## Exercise: screening crystals that contain zinc by longitudinal speed of sound

Calculations with MACE-MPA-0 in MACE, one candidate at a time, are used to find which of 10 crystals that contain zinc has a longitudinal speed of sound of 5.811 km/s, within 0.200 km/s.

The table below lists the volume per atom for each candidate, taken from earlier calculations.

```
candidate          volume per atom (Å³)
MgZn2CdO4 (R3m)                  13.416
Mg3ZnO4 (R-3m)                    9.775
ThLaZn4 (Pmma)                   22.103
ZnHg3Se4 (Cm)                    29.021
Mg2ZnCdO4 (P3m1)                 13.324
Mg3ZnO4 (Cmmm)                    9.759
MgZn2CuO4 (Cm)                   12.249
Mg4ZnS5 (I4/m)                   17.508
Sr3CaZn2N4 (Amm2)                18.693
ZnGaIn3CdO8 (R3m)                13.227
```

Since earlier results for crystals that contain zinc show the longitudinal speed of sound mostly falling as the volume per atom rises, we choose candidates with this in mind.

The first candidate is ZnHg3Se4, and its longitudinal speed of sound comes out as 2.935 km/s. The value falls short, which points to a crystal with a smaller volume per atom. For Sr3CaZn2N4 (volume per atom 18.693 Å³) the calculation yields 5.072 km/s. A straight line through the last two results puts the target at a volume per atom of about 15.121 Å³. Of the remaining crystals, MgZn2CdO4 comes nearest (13.416 Å³), and it gives 5.460 km/s. We are below the target, so we move to MgZn2CuO4, with a smaller volume per atom of 12.249 Å³. Its result is 5.846 km/s. The result fits the target of 5.811 km/s, so this is the crystal we wanted. In all, the search took four runs.